# Step by step: setting the maximum zone-centre phonon frequency without LO shift of CsRbPtCl6 (F-43m) with the pressure

Our goal is a maximum zone-centre phonon frequency without LO shift of 353.1 cm⁻¹ for CsRbPtCl6 (F-43m), within 2.0 cm⁻¹, and the setting we can change is the pressure. We find it by running PBEsol calculations in GPAW. Before we look for an answer, keep in mind that calculations can only be run at a fixed set of settings, namely 0, 2, 4 and 8 GPa.

As a starting point we choose 2 GPa, and the calculation gives 345.0 cm⁻¹. The value is below the target. With only one result, we do not yet know which direction raises it, so we try 0 GPa next and get 336.4 cm⁻¹.

The last two runs define a straight line, and that line reaches the target near 3.9 GPa. The closest setting on offer is 4 GPa. It gives 354.4 cm⁻¹. This is within the tolerance, so we stop. In total the search needed three runs.